Al2O3 (R-3c): finding the biaxial strain in the (11-20) plane that gives a chosen volume per atom

At which biaxial strain in the (11-20) plane does the volume per atom of Al2O3 (R-3c) come to 8.294 Å³, within 0.020 Å³? I answered this with rigid-ion Morse calculations in LAMMPS. The settings are limited to -0.75, 0, +0.75 and +1.5 %, so any run has to use one of them.

My first run was at 0 %. It gave 8.337 Å³. At this point the result was too high. It is known that stretching a crystal usually gives it more volume, and that told me which side to search on. The next setting was −0.75 %, with a result of 8.257 Å³. No setting met the tolerance. The target of 8.294 Å³ lies between the results for −0.75 % and 0 %, which are neighbouring settings, but neither result is close enough. The closer of the two is −0.75 %, at 8.257 Å³. A straight line between the two results reaches the target at about −0.40 %.